# Tuning the effective hole mass of WMoTeSe3 (P3m1) by strain along [11-20] under uniaxial stress

Calculations with LDA, performed in Quantum ESPRESSO, are used to determine the strain along [11-20] under uniaxial stress at which WMoTeSe3 (P3m1) attains an effective hole mass of 1.219 mₑ, within 0.007 mₑ. Structural relaxation preceded these calculations and was performed with rev-vdW-DF2. Calculations can be carried out only at the following settings: -2.25, -1.5, -0.75 and 0 %.

Starting at −0.75 %, the calculation gives 1.178 mₑ. The result falls short of the target, but one run does not indicate the direction of change. A second run at −2.25 % gives 1.280 mₑ.

The straight line through the two most recent points crosses the target at about −1.35 %. A run at −1.5 %, the nearest available setting, gives 1.224 mₑ. This satisfies the tolerance. In total the search comprised three runs.